Screening of crystals of space group P-3m1 that contain oxygen for a target density

Calculations with CHGNet 0.3.0 in the chgnet package were run one candidate at a time to find which of 12 crystals of space group P-3m1 that contain oxygen gives a density of 7.1 g/cm³ within 0.2 g/cm³.

For all candidates, the mean atomic mass was available beforehand, as listed below.

```
candidate   mean atomic mass (u)
Sr2MnPbO6                  53.34
Gd2SeO2                    85.09
CsK2ScV2O8                 34.71
HfAl2PbO6                  53.56
HfSiO4                     45.10
Ta2NbO6                    61.20
Y2O3                       45.16
Sc2O3                      27.58
Ga3InCu4O8                 44.14
Gd2O3                      72.50
Mg2NbO3                    31.59
Cs3ScV2O8                  48.11
```

For crystals of space group P-3m1 that contain oxygen, earlier results indicated that the density was mostly higher where the mean atomic mass was higher. The search made use of this.

A first calculation for Ta2NbO6 returned 9.6 g/cm³. With the result too high, the search moved to a lower mean atomic mass: Ga3InCu4O8 (44.14 u), which gave 6.1 g/cm³. A straight-line estimate through the two latest results pointed to a mean atomic mass near 49.01 u. Among the candidates left, Cs3ScV2O8 (48.11 u) was closest. Its result was 4.2 g/cm³. For Cs3ScV2O8, the value went the wrong way despite the mean atomic mass. Other factors evidently played a part, and the search went on. To bring the value up, a higher mean atomic mass was needed. HfAl2PbO6, at 53.56 u, was calculated and returned 7.2 g/cm³. The result met the target of 7.1 g/cm³ within the tolerance, so this was the crystal being sought.